A search is made among 12 crystals that contain indium for a minimum optical phonon frequency of 64 cm⁻¹, within 4 cm⁻¹. One candidate at a time is calculated, with PET-OMat-S in UPET 0.3.1.

Values of bulk modulus from earlier calculations are given for each candidate in the table below.

| candidate | structure | bulk modulus (GPa) |
|---|---|---|
| Zr2InCdNi | Cmmm | 95.15 |
| YAl2InN4 | Pm | 137.94 |
| BaSrIn4Bi4 | P-3m1 | 29.37 |
| AlIn3Ni2 | Cmmm | 80.65 |
| In4Sb3P | Amm2 | 40.91 |
| TiGa2InSb4 | Pmm2 | 40.96 |
| InNiCu2 | P4/mmm | 129.87 |
| Al2In3SbAs4 | R3m | 49.96 |
| Y2Sc2InN5 | R-3m | 168.80 |
| GaIn2As2N | P3m1 | 63.31 |
| AlInSbP | Pmm2 | 52.62 |
| GaIn5Sb6 | Pm | 39.70 |

Among crystals that contain indium, a higher bulk modulus has mostly gone with a higher minimum optical phonon frequency in earlier results. The choice is guided by this.

First candidate: YAl2InN4. Result: 119 cm⁻¹.

The result is too high, so a crystal with a lower bulk modulus is taken next: GaIn2As2N, with 63.31 GPa. It gives 18 cm⁻¹.

The last two results, joined by a straight line, point to a bulk modulus of about 97.30 GPa. Nearest among those left is Zr2InCdNi (95.15 GPa), which gives 66 cm⁻¹.

The crystal sought has been found.